# A crystal with a chosen volume per atom among crystals of space group P6_3mc

Aim: find which of 13 crystals of space group P6_3mc has a volume per atom of 27.1 Å³, within 0.6 Å³. The volume per atom is calculated with PET-MAD-S 1.6 in UPET, one candidate at a time.

The candidates, with their known mean atomic mass:

| candidate | mean atomic mass (u) |
|---|---|
| SiSn | 73.4 |
| NaHgP | 84.9 |
| Ge3Pb | 106.3 |
| KSnSb | 93.2 |
| YAgSn | 105.2 |
| LuPdGe | 118.0 |
| Al5PC3 | 22.4 |
| AlGa2N3 | 34.7 |
| MgCd2S3 | 57.6 |
| Ti2TaSiC2 | 54.8 |
| AlGa2P3 | 43.2 |
| SnC | 65.4 |
| MgZnSe2 | 61.9 |

Guide for the search: in earlier results for crystals of space group P6_3mc, the volume per atom is mostly larger where the mean atomic mass is higher. Start with AlGa2P3. The run gives 20.4 Å³. This is too low. The next choice is SiSn, whose mean atomic mass is higher, at 73.4 u. It gives 27.4 Å³. This crystal meets the target. The search is complete.